In this example we ask at which biaxial strain in the (001) plane the strain normal to the plane of MnIn2O4 (spinel) reaches 1.85 %, within 0.20 %. We answer the question with calculations using PBE in Quantum ESPRESSO. In the present case, a calculation can be run at -1.5, -0.75, +0.75 and +1.5 % only.

The first run, at -0.75 %, gives 0.87 %.

Our result is too low, and we use what is known to decide the next step. As a crystal that is stretched in a plane usually gets thinner across it, the appropriate setting is -1.5 %. With it we obtain 1.73 %. The result meets the target of 1.85 % within the tolerance, and no further runs are needed.